Which of 10 zirconium-doped crystals has a maximum gap near the Fermi level of 3.199 eV, within 0.100 eV? Candidates are calculated one after another with r2SCAN in the unnamed code. For each candidate, the distance to the site's neighbours from previous calculations is shown in the table below.

| candidate | crystal structure | defect | mean distance to neighbours (Å) |
|---|---|---|---|
| SrTiO3 | I4/mcm | Zr-doped, cell of 40 atoms | 2.5943 |
| TaBiO4 | P-1 | Zr-doped, cell of 24 atoms | 2.1060 |
| HfNb3O6 | R-3 | Zr-doped, cell of 40 atoms | 2.1067 |
| YN | rock salt | Zr-doped, cell of 54 atoms | 2.3240 |
| MgTi2O5 | Cmcm | Zr-doped, cell of 48 atoms | 2.0824 |
| TiZnO3 | R3c | Zr-doped, cell of 40 atoms | 2.0216 |
| ZnTe | zinc blende | Zr-doped, cell of 32 atoms | 2.8432 |
| CaTa4O11 | P6_322 | Zr-doped, cell of 32 atoms | 2.0831 |
| Mg2TaN3 | C2/m | Zr-doped, cell of 36 atoms | 2.1854 |
| InAs | zinc blende | Zr-doped, cell of 54 atoms | 2.6253 |

In choosing among the candidates, use is made of the observation that, for zirconium-doped crystals, a larger distance to the site's neighbours mostly goes with a smaller maximum gap near the Fermi level.

First, Zr-doped TiZnO3 is calculated. Its maximum gap near the Fermi level is 3.320 eV.

This is too high, so a crystal with a larger distance to the site's neighbours is taken next: Zr-doped MgTi2O5, with 2.0824 Å. It gives 3.334 eV.

The value for Zr-doped MgTi2O5 departs from the target despite the rule of thumb, indicating that the distance to the site's neighbours is not decisive by itself. The search proceeds. Since the value is too high, Zr-doped HfNb3O6 is calculated next for its larger distance to the site's neighbours of 2.1067 Å. The result is 1.256 eV.

Since the value is too low, Zr-doped CaTa4O11 is calculated next for its smaller distance to the site's neighbours of 2.0831 Å. The result is 3.224 eV.

This matches 3.199 eV within the tolerance, so the search is concluded with this crystal.